This entry records a search among 14 crystals of space group Cm for a longitudinal speed of sound of 13.58 km/s, within 0.10 km/s. I run GFN1-xTB in tblite 0.8.0 for one candidate at a time.

Each candidate is listed with its mean atomic mass, known beforehand.

| candidate | mean atomic mass (u) |
|---|---|
| Al7InAs3P5 | 43 |
| Al2Ga2InAs2P3 | 55 |
| AlGa6As5P2 | 63 |
| B4PN3 | 15 |
| AlGa6As5N2 | 61 |
| AlGaIn2AsP3 | 62 |
| In4AsP3 | 78 |
| Al5InP6 | 36 |
| Al2GaAs3 | 58 |
| Si4PbC5 | 38 |
| Al5GaAs3P3 | 44 |
| Al7SbAs2P4 | 42 |
| Al3As2P | 44 |
| SiGe8Sn | 73 |

Among crystals of space group Cm, a higher mean atomic mass has mostly gone with a lower longitudinal speed of sound in earlier results, so I let that guide which candidate to try.

The first candidate is In4AsP3, and its longitudinal speed of sound comes out as 4.38 km/s.

Too low, so I move to a lower mean atomic mass and pick B4PN3 (15 u). The result is 13.58 km/s.

The result is close enough to 13.58 km/s, which makes this the crystal I was after.